### Which biaxial strain in the (001) plane brings GeS2 (Ibam) to the wanted in-plane stress

To find the biaxial strain in the (001) plane at which the in-plane stress of GeS2 (Ibam) comes to −0.7 GPa (within 0.1 GPa), I did a series of r2SCAN+D3(BJ) calculations with the unnamed plane-wave code. Runs are possible at -2.4, -1.2, +1.2 and +2.4 % and at no setting in between.

The run at −1.2 % came first, with −0.3 GPa. With the current value too high, and given that more stretching needs more tensile stress, the sensible next step was −2.4 %. It produced −0.7 GPa. With that, the target of −0.7 GPa is met within the tolerance, and the search is done.